This section determines the biaxial strain in its plane at which WS2 (single layer) has a maximum zone-centre phonon frequency without LO shift of 427.2 cm⁻¹, to within 0.7 cm⁻¹, using PET-OMat-S+D3(BJ) calculations in UPET. I could run the calculations only at the following settings: 0, +1, +2 and +3 %.

A first run at +2 % resulted in 423.4 cm⁻¹.
As the result was below the target and its direction of change was not yet known, I tried 0 % next and obtained 432.2 cm⁻¹.
The last two runs, joined by a straight line, point to about +1.1 %. I therefore calculated at +1 % and obtained 427.7 cm⁻¹.
This is within the tolerance, so the search ended there after three runs.

The complete sequence of runs is given below.

| strain (%) | max. phonon at Γ, no LO shift (cm⁻¹) |
|---|---|
| 2 | 423.4 |
| 0 | 432.2 |
| 1 | 427.7 |